To identify which of 13 crystals of space group I-4m2 that contain carbon reaches a mean nearest-neighbour distance of 2.331 Å within 0.020 Å, the mean nearest-neighbour distance is calculated candidate by candidate with GFN1-xTB as implemented in tblite 0.8.0. The following table gives the mean atomic mass of every candidate, which is known in advance.

| candidate | mean atomic mass (u) |
|---|---|
| Si2C3 | 18 |
| TiSi4C5 | 22 |
| Si6PbC7 | 33 |
| ZrSi6C7 | 25 |
| Si5Ge4C | 44 |
| Si4GeC5 | 25 |
| Si12Sn3C | 44 |
| Si4PbC5 | 38 |
| Si5Ge3C2 | 38 |
| Ti4CN | 36 |
| Si4Ge2SnC3 | 41 |
| Si4SnC5 | 29 |
| Ge5C | 63 |

Earlier results for crystals of space group I-4m2 that contain carbon show that those with a higher mean atomic mass mostly have a larger mean nearest-neighbour distance. This trend was used to guide the choice of candidates.

1. A value of 2.308 Å is found for the first candidate, Si12Sn3C.
2. The result lies below the target. Accordingly, Ge5C, whose mean atomic mass of 63 u is higher, is calculated next and gives 2.326 Å.

This crystal is therefore the one that was sought, and the search was concluded after two runs.